Finding a crystal with a given band gap among crystals that contain tellurium

Goal: among 11 crystals that contain tellurium, find one whose band gap is 2.378 eV within 0.100 eV. Method: r2SCAN calculations in VASP 6.6.1, one candidate after another. Each candidate's formation energy is known from earlier calculations. The values are:

\begin{tabular}{lrr}
\hline
candidate & structure & formation energy (eV/atom) \\
\hline
Mg4TeSe2S & Cm & -1.39 \\
Ag6SbPTe6 & R3m & -0.04 \\
Cd6TeSe5 & Cm & -0.71 \\
Zn3Te2Se & C222 & -0.48 \\
CsAu3Te2 & P-3m1 & -0.46 \\
Sb3Te2 & R-3m & -0.04 \\
In2PTe & R-3m & -0.27 \\
Mg2TeSe & P3m1 & -1.24 \\
KNa3In4Te8 & P422 & -0.78 \\
Pd4Bi4Te3Se & R3 & -0.36 \\
Mg2Ge2Te3Se2S & Cm & -0.44 \\
\hline
\end{tabular}

Earlier results for crystals that contain tellurium show that those with a higher formation energy mostly have a smaller band gap. This rule guides the choice of the next candidate. Starting with Ag6SbPTe6, we obtain 0.574 eV. The result is below the target. The next choice is a crystal with a lower formation energy: KNa3In4Te8, at −0.78 eV/atom. It gives 1.077 eV. The value is short of the target, so a crystal with a lower formation energy comes next. For Mg4TeSe2S, with −1.39 eV/atom, the result is 2.617 eV. Linear estimate from the last two results: formation energy about −1.30 eV/atom. The nearest remaining candidate, Mg2TeSe at −1.24 eV/atom, gives 2.402 eV. This matches the target of 2.378 eV within the tolerance, so this crystal is the one we are looking for.